## Finding the biaxial strain in the (100) plane that gives ZnSiAs2 (I-42d) a desired minimum direct gap

To find out which biaxial strain in the (100) plane gives ZnSiAs2 (I-42d) a minimum direct gap of 0.84 eV, within 0.01 eV, we carry out a series of PBEsol calculations in Quantum ESPRESSO. Calculations are available only at the following settings: -3, -2, -1 and 0 %.

A first calculation at 0 % yields 1.02 eV. Starting at the limit of the range, the first run gave too high a value. The remaining settings all lie on one side of it. Of these, -2 % comes next. Its run gives 0.84 eV. That is close enough to the target of 0.84 eV, and the search stops.